The aim is the share of Al replaced by Ge at which Al2FeB6 (R-3m) has a lattice parameter c of 9.6808 Å, to within 0.0080 Å. Calculations use PBE in the unnamed plane-wave code. Runs are restricted to 0, 6.25, 12.5 and 25 %, and the search is confined to these settings.

The first run, at 12.5 %, gives 9.6975 Å.

Since the result is too high and a single run says nothing about direction, 6.25 % is tried next. The result is 9.6551 Å.

The search ends without a match. The target of 9.6808 Å lies between the results for 6.25 % and 12.5 %, which are adjacent settings, yet both miss the tolerance. Of the two, 12.5 % comes closest with 9.6975 Å. Linear interpolation puts the target near 10.0 %.